What biaxial strain in its plane gives MoSe2 (single layer) a work function of 5.220 eV, within 0.010 eV? PBE calculations in GPAW provide the answer. Calculations are available only at -1.5, 0, +1.5 and +3 %.

The first result, at -1.5 %, is 5.006 eV. Too low at the end of the range: the first run leaves only one side to search. Running 0 % next gives 5.120 eV. Through the last two results, a straight line meets the target at about +1.3 %, so the next run is at +1.5 %. It gives 5.215 eV. This is within the tolerance, so the search ends after three runs.